# Search among crystals that contain hafnium for a given mean nearest-neighbour distance

Candidates are 11 crystals that contain hafnium. Want mean nearest-neighbour distance at 1.966 Å, within 0.030 Å. PBEsol in VASP, one at a time. Each candidate's mean atomic mass is already available. Here it is.

| candidate | structure | mean atomic mass (u) |
|---|---|---|
| HfTi3Si3Ge | Pm | 60 |
| HfSiGe2O8 | C2 | 40 |
| LiHf2BiO6 | I-42m | 67 |
| Sr2HfTiO6 | Amm2 | 50 |
| Hf5Pt3Si8 | Pm | 106 |
| Hf3Ti2WN6 | Pm | 75 |
| HfTaC2 | R-3m | 96 |
| HfW3O8 | C222 | 72 |
| Hf2InN3 | Immm | 86 |
| HfRu5N6 | P-6m2 | 64 |
| HfAl4Si2GeO14 | Cm | 29 |

Among crystals that contain hafnium, earlier results link a higher mean atomic mass to a larger mean nearest-neighbour distance in most cases. The choice follows this. First calculation, HfTaC2: 2.245 Å. Over target, so lower mean atomic mass next. Candidate HfW3O8, mean atomic mass 72 u. Result: 1.981 Å. This is the one. We stop here.